# Controlling the maximum zone-centre phonon frequency without LO shift of Li2BrCl (P3m1) with the biaxial strain in the (0001) plane

For Li2BrCl (P3m1), we look for the biaxial strain in the (0001) plane that brings the maximum zone-centre phonon frequency without LO shift to 383.0 cm⁻¹, allowing a tolerance of 1.0 cm⁻¹. Each run is a PBEsol calculation in VASP. Keep in mind that runs are possible at -1, 0, +1 and +2 % and at no other settings.

At 0 %, the first calculation yields 373.7 cm⁻¹.
We are too low so far, but one point alone does not show the direction. A run at +1 % gives 365.4 cm⁻¹.
A linear estimate from the last two runs points to about −1.1 %. The nearest setting we can use is −1 %, and it gives 382.3 cm⁻¹.
With this, the target of 383.0 cm⁻¹ is met within the tolerance, and we stop.

The following table gathers every run discussed so far, listed in the order in which they were performed.

| strain (%) | max. phonon at Γ, no LO shift (cm⁻¹) |
|---|---|
| 0 | 373.7 |
| 1 | 365.4 |
| −1 | 382.3 |